Calculations with PBE+D3(BJ) in VASP 6.6.1 were used to find the biaxial strain in the (001) plane that brings the mean nearest-neighbour distance of Ti4TeS7 (Pm) to 2.431 Å within 0.001 Å. Within this data set, the setting takes the values -2, -1, 0, +1 and +2 % only.

The first run, at 0 %, gives 2.424 Å. The value obtained so far is too low, and stretching a crystal usually moves its atoms apart. The search therefore moved to +1 %, where the result is 2.428 Å. Drawing a straight line through the last two points places the target at about +1.8 %. The run at +2 %, the nearest available setting, gives 2.432 Å. With this result inside the tolerance, the search is complete. It required three runs.